The question is which of 13 crystals of space group R-3m reaches a formation energy of -2.6464 eV/atom, to within 0.1000 eV/atom. Each candidate is calculated in turn using optB86b-vdW in VASP 6.6.1. For each candidate, the volume per atom was already available from earlier calculations:

| candidate | volume per atom (Å³) |
|---|---|
| Ti4AlW2Sn | 16.33 |
| Ni4SiGe | 12.84 |
| ZrNbO4 | 10.65 |
| GaPb | 25.88 |
| ZrSiO4 | 9.51 |
| ZrGeO4 | 10.20 |
| YZrN2 | 13.04 |
| Nb2GaC | 14.51 |
| InSb | 28.38 |
| Zr3TiS8 | 22.00 |
| Nb2W3 | 16.59 |
| Hf2GaC | 16.05 |
| Ta2W3 | 16.56 |

For crystals of space group R-3m, earlier results show that a larger volume per atom mostly goes with a higher formation energy, and the choice of candidates followed this trend. We start with GaPb, which gives a formation energy of 0.0973 eV/atom. Because this is too high, we move to a smaller volume per atom and calculate Ni4SiGe, whose volume per atom is 12.84 Å³. This gives -0.2801 eV/atom. Since the value is too high, the next candidate is ZrGeO4, with a smaller volume per atom of 10.20 Å³. Its result is -2.3866 eV/atom. A straight line through the last two results suggests a volume per atom near 9.87 Å³. Of those remaining, ZrSiO4 (9.51 Å³) is closest, and it gives -2.6504 eV/atom. The calculation for ZrSiO4 gives -2.6504 eV/atom, which meets the target of -2.6464 eV/atom. In total, four runs were needed.